The aim is to find the biaxial strain in the (001) plane at which MoGe2 (I4/mmm) attains a density of 8.434 g/cm³ (tolerance 0.010 g/cm³). Calculations with PBE in CP2K are used to answer this. Results can be obtained at -1, -0.5, 0, +0.5 and +1 %. Intermediate or additional settings are not available.

Starting at 0 %, the value obtained is 8.497 g/cm³. At this stage the result is too high. It is known that stretching a crystal usually lowers its density. The search therefore moves to +0.5 %, where the value is 8.432 g/cm³. This lies within the tolerance, and the search ends here.